Finding a target ionisation energy in films with (11-20) faces

Goal: among 11 films with (11-20) faces, find one whose ionisation energy is 4.8 eV within 0.1 eV. Calculations use PBE in Quantum ESPRESSO, one crystal at a time. Here is the band gap of each candidate, taken from earlier calculations.

```
candidate           crystal structure   film  band gap (eV)
CdPbSeS(11-20)                    R3m  8.3 Å            1.5
ZnAlInS4(11-20)                   R3m  9.9 Å            1.3
CdPbTeSe(11-20)                   R3m  8.7 Å            1.7
Zn2CdHgS4(11-20)                 P3m1  8.0 Å            1.6
GaAlP2(11-20)                    P3m1  3.9 Å            2.1
AlGaSbP(11-20)                    R3m  4.1 Å            1.7
Ca2NCl(11-20)                   P-3m1  5.4 Å            0.5
Zn3Cd2SeS4(11-20)                 R3m  6.0 Å            2.1
BaSrO2(11-20)                    R-3m  5.7 Å            0.9
GaIn4Sb3As2(11-20)                R3m  4.5 Å            1.2
AlGaIn2Sb4(11-20)                 R3m  4.6 Å            1.1
```

Among films with (11-20) faces, band gap and ionisation energy mostly rise together: a larger band gap tends to mean a higher ionisation energy. This guides our choice.

We calculate Zn2CdHgS4(11-20) first and get 6.0 eV. This is too high, so we pick a crystal with a smaller band gap: AlGaIn2Sb4(11-20), at 1.1 eV. It gives 4.9 eV. This crystal is the one we were looking for.